Among 11 crystals that contain gallium, I searched for one with a transverse speed of sound within 0.1 km/s of 3.5 km/s, calculating the candidates one at a time with MACE-MPA-0 in MACE. For all candidates, the mean atomic mass was known beforehand. It is listed here.

| candidate | mean atomic mass (u) |
|---|---|
| GdGaGe (P-6m2) | 99.87 |
| YSc4GaN6 (P2/m) | 35.21 |
| Sc3Ga2InN6 (R3) | 39.43 |
| Nb2Al5Ga (C222) | 48.81 |
| Al2Ga2Sb2PN (P2) | 60.24 |
| LuScGa2O6 (P-3m1) | 45.54 |
| AlGaMo6 (Pm-3) | 84.05 |
| GaAlAs2 (R3m) | 61.64 |
| Ga7AsP6 (Imm2) | 53.49 |
| GaAlSb2 (P3m1) | 85.06 |
| Al4GaSb2As3 (I-4m2) | 64.59 |

For crystals that contain gallium, earlier results indicate that a higher mean atomic mass mostly goes with a smaller value of transverse speed of sound, and I chose the candidates with this in mind.

My first calculation was for Al2Ga2Sb2PN. The result is 2.0 km/s. That is too low, so I turned next to a crystal with a lower mean atomic mass: YSc4GaN6, whose mean atomic mass is 35.21 u. It gives 4.8 km/s. A straight line through the last two results puts the target at a mean atomic mass of about 46.83 u. Of the remaining candidates, LuScGa2O6 comes closest (45.54 u), and it gives 3.5 km/s. I therefore take this crystal as the answer to the search, after three runs in total.